Which of 12 crystals that contain tellurium has a volume per atom of 31.64 Å³, within 0.40 Å³? I calculate the volume per atom candidate by candidate with LDA in CP2K 2026.2. Known beforehand is the mean atomic mass of each candidate, as listed here:

```
candidate	mean atomic mass (u)
Mg3Cd3Te5Se (Cm)	93.9
AlCuTe2 (P3m1)	86.4
GeBi2Te3S (R3m)	129.3
Bi2Sb2Te5Se (Pm)	137.8
MnCdTe2 (R3m)	105.6
Sb2As2Te3S3 (Cm)	87.2
In3Te4 (Fd-3m)	122.1
TiMoTe3S (P3m1)	93.1
RbTe (Pbam)	106.5
Sb2TeSeS (P2/m)	96.4
MgZn3Te4 (P3m1)	91.4
Bi2TeSe2 (I-4m2)	140.7
```

For crystals that contain tellurium, earlier results show the mean atomic mass and the volume per atom mostly rising together: a higher mean atomic mass, a larger volume per atom. I choose the candidates with this in mind.

1. I begin with RbTe and obtain a volume per atom of 35.92 Å³.
2. Too high. The next candidate has a lower mean atomic mass: AlCuTe2 (86.4 u). The result is 26.64 Å³.
3. Linear estimate from the last two results: the target at a mean atomic mass near 97.2 u. The closest remaining candidate is Sb2TeSeS, with 96.4 u, and it yields 26.38 Å³.
4. For Sb2TeSeS, the value went the wrong way, contrary to the rule of thumb, so the mean atomic mass does not decide everything. I go on. Since the result falls short of the target, I choose MnCdTe2, with a higher mean atomic mass of 105.6 u. It yields 31.53 Å³.

The result is close enough to 31.64 Å³, so this crystal is my answer.